We have 11 crystals that contain gallium. We want one with a band gap of 1.996 eV, give or take 0.070 eV. Each candidate is calculated separately with HSE06@PBE in GPAW. The structures were relaxed beforehand. That was done with PBEsol. One thing is known in advance: the mean atomic mass. This table gives it for each candidate.

```
candidate           mean atomic mass (u)
Al4GaInP6 (C222)                   39.86
Al2GaB3N6 (P31m)                   20.01
Al4Ga4As5P3 (Pm)                   53.40
Al2GaSb2As (Cm)                    73.69
Al2Ga2Sb3As (Fmm2)                 79.20
GaP (zinc blende)                  50.35
AlGa2InP4 (Cm)                     50.64
Sr2GaSbO6 (P4/mcc)                 46.27
GaAl3As4 (P3m1)                    56.29
AlGa2InAs4 (I-42m)                 72.62
AlGa7Sb3As5 (Pm)                   78.43
```

Among crystals that contain gallium, earlier results link the two properties. A higher mean atomic mass mostly comes with a smaller band gap. That guides the next choice.

First up is Al2GaSb2As, which gives 1.386 eV. That is too low. So we want a crystal whose mean atomic mass is lower. We take AlGa2InAs4, with a mean atomic mass of 72.62 u. It gives 1.232 eV. That is a step back. AlGa2InAs4 moved away from the target, against the trend. So the mean atomic mass alone does not decide it. We fell short. So we pick Al4Ga4As5P3, which has a lower mean atomic mass of 53.40 u. The result is 1.859 eV. A linear estimate from the last two points says the mean atomic mass should be about 49.20 u. The closest remaining candidate is GaP, with 50.35 u. Its result is 2.262 eV. Too high. We move to AlGa2InP4, whose mean atomic mass is higher at 50.64 u. That gives 2.039 eV. This meets 1.996 eV within the tolerance. So the search has found its crystal.